## Search over biaxial strain in the (001) plane for the minimum direct gap of CsCdF3 (cubic perovskite)

For CsCdF3 (cubic perovskite), the biaxial strain in the (001) plane giving a minimum direct gap of 3.949 eV, within 0.010 eV, was sought. The runs used LDA in GPAW. The calculations used structures previously relaxed with r2SCAN. Runs were available for -1, 0, +1 and +2 %, and only for these.

The run at +1 % came first and yielded 4.051 eV. The first value exceeded the target, and a second run at −1 % was needed to find the direction. It gave 4.220 eV. A linear estimate from the last two runs put the target at about +2.2 %. The run was made at +2 %, the closest setting available, and gave 3.946 eV. With this the target of 3.949 eV was met within the tolerance, and the search stopped.

Every run mentioned above appears in the table that follows, ordered as it was carried out.

```
strain (%),minimum direct gap (eV)
1,4.051
-1,4.220
2,3.946
```